**The maximum zone-centre phonon frequency without LO shift of crystals that contain arsenic: locating a match**

Among 10 crystals that contain arsenic, which one has a maximum zone-centre phonon frequency without LO shift of 266.6 cm⁻¹ (within 10.0 cm⁻¹)? We compute candidates singly with PET-MAD-S 1.6 in UPET 0.3.1. Earlier calculations give the bulk modulus of each candidate, as the following table lists.

```
candidate    structure  bulk modulus (GPa)
In2SbAs            R3m                48.4
Ga8Sb2As3P3         Pm                63.9
BaRh2AsP          I4mm                75.2
AlGa4As3N2         R3m                95.0
AlGaIn4As6        P3m1                59.1
Al4Sb2AsP        P-42m                60.2
Ca6As3P           R-3m                40.5
Al4Ga2Sb5As         Cm                52.6
In2AsP              C2                60.0
B4SbAsP2            Cm               140.7
```

To choose candidates, we use a trend from earlier results: among crystals that contain arsenic, a higher bulk modulus mostly comes with a higher maximum zone-centre phonon frequency without LO shift.

1. The search begins with Al4Ga2Sb5As and obtains 342.6 cm⁻¹.
2. We need a lower bulk modulus and take Ca6As3P, with 40.5 GPa. It returns 269.1 cm⁻¹.

The result satisfies the target 266.6 cm⁻¹, so the search ends here. It takes two runs.